We want the share of Ti replaced by Cr at which the lattice parameter a of Ti8CN3 (C222) reaches 5.8323 Å, within 0.0200 Å, and we find it with PBEsol calculations in Quantum ESPRESSO. The runs are limited to 0, 12.5, 75 and 100 %, and nothing in between.

Our first try is at 75 %, and it comes out at 5.5638 Å. That is too low, and one run doesn't tell us which way to go, so we try 0 % next, which gives 5.8435 Å. This one lands close enough to 5.8323 Å, inside the tolerance, and the search ends.